The question here is simple: which share of Ga replaced by Al gives Ga2SbAs (P3m1) a lattice parameter a of 4.168 Å, to within 0.001 Å? We answer it step by step with r2SCAN calculations in VASP 6.6.1. Runs are possible at 0, 12.5, 50, 75 and 100 %, and at no other settings in between or beyond these.

Starting at 100 %, we obtain 4.180 Å. Our first run sat at one end of the range of settings, and the value it gave was too high. The only way forward is towards the other end, so we try 75 % next and obtain 4.176 Å.

Using a linear estimate based on the last two runs, the target should lie at about 25 %. We try 12.5 %, the nearest available setting, which gives 4.168 Å. This is within the tolerance, so we can stop. At 12.5 % we have 4.168 Å, after three runs in total.